# Fermi velocity among crystals that contain silver

Calculations with AM05 in SIESTA 5.4.2 are made, one candidate after another, to find which of 10 crystals that contain silver reaches a Fermi velocity of 2.6 ×10⁵ m/s within 0.4 ×10⁵ m/s. All structures used here were first relaxed with PBEsol. Known in advance for all candidates is the mean atomic mass, as listed here:

```
candidate         mean atomic mass (u)
Co2NiAg (I4/mmm)                  71.1
AgRu (Cmmm)                      104.5
AgSn (WC type)                   113.3
AgRu (WC type)                   104.5
InAgBi (Imm2)                    143.9
CoAg (WC type)                    83.4
InFeAgPd (F-43m)                  96.2
InAg (WC type)                   111.3
CrAgTe2 (P-3m1)                  103.8
AlAg (WC type)                    67.4
```

For crystals that contain silver, previous results indicate that the Fermi velocity is mostly higher where the mean atomic mass is higher. The choice of the next candidate is based on this trend.

Starting with AgRu (WC type), one obtains a Fermi velocity of 3.4 ×10⁵ m/s.

The value lies above the target. The search therefore turns to InFeAgPd, whose mean atomic mass of 96.2 u is lower, and obtains 3.7 ×10⁵ m/s.

This runs counter to the guiding tendency: InFeAgPd is further from the target than before. The mean atomic mass accounts for the result only in part, and the search continues. A lower mean atomic mass is called for, as the last value was too high. For CoAg, with a mean atomic mass of 83.4 u, the calculation gives 2.8 ×10⁵ m/s.

Its value lies within the tolerance, and this crystal is accordingly the one that was sought. The search required three runs.